# Screening crystals that contain magnesium by their band gap

We have 14 crystals that contain magnesium. We want one with a band gap of 2.79 eV, give or take 0.10 eV. Each candidate is calculated separately with rev-vdW-DF2 in VASP. The crystal structures were relaxed before these calculations. This was done with another method, r2SCAN.

The mean atomic mass does not need to be calculated. The table below gives it for every candidate.

```
candidate,structure,mean atomic mass (u)
MgGeSb2,I-42d,85
YMg2TaO6,P4/mmm,41
MgAu3,P6_3/mmc,154
Mg4Si2GeSnN8,P1,29
MgZn2Te3,Cm,90
Mg2SiGeN4,P2_1,26
MgPbS2,P3m1,74
MgGeP2,I-42d,40
MgGa2O4,R3m,33
MgAlGaO4,Cm,26
MgGeBi2,I-42d,129
MgScAu6,P-6m2,156
MgScAu6,P-3m1,156
MgF2,rutile,21
```

Earlier work on crystals that contain magnesium gives us a hint. If the mean atomic mass is higher, the band gap is mostly smaller. We follow this hint when choosing.

The search starts at MgGeP2. There the band gap is 1.42 eV. The target is higher than this. We move to a crystal with a lower mean atomic mass. That is MgF2, at 21 u. The result is 7.11 eV. A straight line through the last two results puts the target at a mean atomic mass of about 35 u. Of the remaining candidates, MgGa2O4 comes nearest (33 u), and it gives 2.63 eV. By a straight line through the last two points, the target lies near 33 u in mean atomic mass. Mg4Si2GeSnN8 (29 u) is nearest and gives 2.82 eV. That is a match. The crystal meets the target of 2.79 eV, and the search ends after four runs.